Target: a volume per atom of 21.745 Å³ for Al2AsP (R3m), within 0.090 Å³. The share of Al replaced by Ga is varied in GFN1-xTB runs with tblite. Calculations can be done at 0, 25, 50, 75 and 100 % and at no other settings.

At 75 %, the first run gives 22.714 Å³.

That is too high, and one run does not show which way to go, so a second run follows at 25 %: 21.806 Å³.

The result is within tolerance, which ends the search after two runs.